Among 15 crystals of space group P-3m1, a crystal with a formation energy of -1.34 eV/atom, within 0.04 eV/atom, is sought. Candidates are calculated one after the other with optB86b-vdW in VASP.

Earlier calculations provide the volume per atom of every candidate, as shown below.

```
candidate  volume per atom (Å³)
ZrTi                      19.88
TaNb2C3                   11.17
NiPdSn2                   18.61
Y3Mg2In                   26.29
Zr3C2N                    12.66
AgPtSn2                   21.75
CuPtSn2                   19.70
SrTi2Si2                  23.52
TiNbAlC                   14.25
Mo2TeSe3                  21.63
AuPtSn2                   21.61
AgPdSn2                   21.50
CuPdSn2                   19.48
Ti3C2N                     9.88
K2Hg7                     29.29
```

The selection is guided by a trend seen in earlier results for crystals of space group P-3m1: where the volume per atom is larger, the formation energy is mostly higher as well. A first calculation was made for CuPdSn2, giving -0.30 eV/atom. The last result lies above the target, which points to a crystal with a smaller volume per atom. Ti3C2N, at 9.88 Å³, produces -1.32 eV/atom. The result matches the target, -1.34 eV/atom, and this crystal is accepted. The search is completed after two runs.